Out of 10 films with (001) faces, which one has a density of states near the Fermi level of 0.40 states/eV per atom, within 0.03 states/eV per atom? We calculate density of states near the Fermi level one candidate at a time with PBEsol in Quantum ESPRESSO.

From earlier calculations we already know the mean nearest-neighbour distance for every candidate. The table lists them.

```
candidate     crystal structure                    film  mean nearest-neighbour distance (Å)
TaC(001)              rock salt                   4.4 Å                                 2.14
Sr2VO4(001)              I4/mmm                   6.3 Å                                 2.11
ZrB12(001)                Fm-3m                   7.4 Å                                 1.74
Mo(001)                     bcc                  11.0 Å                                 2.65
HfC(001)              rock salt                   9.3 Å                                 2.26
TiC(001)              rock salt                  12.9 Å                                 2.11
Pd(001)                     fcc                  21.3 Å                                 2.74
FeCo2Pt(001)                  –  9 Å, Fe at the surface                                 2.45
NbPS(001)                  Immm                  11.9 Å                                 2.44
YS(001)               rock salt                   8.2 Å                                 2.65
```

In films with (001) faces, the trend from earlier results is that the density of states near the Fermi level is mostly higher where the mean nearest-neighbour distance is larger. We'll let that guide the choice. We begin with ZrB12(001) and get a density of states near the Fermi level of 0.22 states/eV per atom. Since the result is below the target, we pick Sr2VO4(001) with its larger mean nearest-neighbour distance of 2.11 Å. That gives 0.40 states/eV per atom. So this is the crystal we were looking for.